Which of 13 crystals that contain zinc has a volume per atom of 13.43 Å³, within 0.80 Å³? We calculate the volume per atom with r2SCAN in VASP 6.6.1, one candidate at a time. We know the mean atomic mass of all candidates in advance, as the table below shows.

```
candidate    structure  mean atomic mass (u)
ZnCu2SnSeS3         P1                 60.79
ZnNiPd2         P4/mmm                 84.23
Zn3Sn3As4        P-42m                 85.20
Zn2GeSn2O8        C2/m                 43.75
Zn3Sb2        P4_2/nmc                 87.93
ZnCdTeSe          Pmm2                 96.09
ZnSnN2             R3m                 53.03
ZnPb3Se2S2        P3m1                113.63
ZnHgSb          P4/nmm                129.24
Zn2PHO5            P-1                 26.97
CdZnS2              Cm                 60.48
ZnPbTeS            R3m                108.06
Mg4ZnO5         I4/mmm                 24.26
```

Earlier results for crystals that contain zinc show that those with a higher mean atomic mass mostly have a larger volume per atom. This guides the choice of candidates. A first calculation, for ZnCu2SnSeS3, returns 20.59 Å³. The value lies above the target. We therefore choose Zn2PHO5, with a lower mean atomic mass of 26.97 u, and obtain 10.78 Å³. Drawing a straight line through the two latest results, we expect the target at a mean atomic mass of roughly 36.11 u. Zn2GeSn2O8, with 43.75 u, lies nearest among the rest. It yields 12.42 Å³. From a linear estimate through the last two points, the target requires a mean atomic mass near 54.08 u. The nearest remaining candidate is ZnSnN2, at 53.03 u, which gives 13.63 Å³. The result meets the target of 13.43 Å³, so this crystal is the one sought.